## Candidates from crystals that contain magnesium with a required band gap

This search goes through 13 crystals that contain magnesium to find one with a band gap of 2.5 eV within 0.1 eV. The calculations use r2SCANh in VASP, one crystal at a time. Structural relaxation had been done separately, with HSE06, prior to the calculations reported here.

The following table lists the candidates together with their known mean atomic mass.

```
candidate,mean atomic mass (u)
MgP4 (P2_1/c),29.64
MgBe2N2 (P-3m1),14.07
MgSnAsP (I2_12_12_1),62.23
MgAs2P2 (P2_1/c),47.22
MgSnBiP (I2_12_12_1),95.74
MgBe2As2 (P-3m1),38.43
MgPbP2 (I-42d),73.36
Mg2C3 (Pnnm),16.93
MgAs4 (P2_1/c),64.80
MgSnSbP (I2_12_12_1),73.94
MgAs3P (Pc),56.01
MgBe2P2 (P-3m1),20.86
Mg2AsP7 (P1),34.04
```

Since earlier results for crystals that contain magnesium show that a higher mean atomic mass mostly goes with a smaller band gap, the mean atomic mass serves as a guide in this search. The first candidate is MgSnAsP, and its band gap comes out as 1.8 eV. The result lies below the target. We therefore move to a lower mean atomic mass and calculate MgAs2P2 (47.22 u), which yields 0.9 eV. Contrary to the rule of thumb, MgAs2P2 lies further from the target than before. So the mean atomic mass does not decide alone, and we go on. To bring the value up, we go to a lower mean atomic mass. The candidate Mg2C3, at 16.93 u, gives 2.5 eV. This crystal therefore meets the requirement, which completes the search.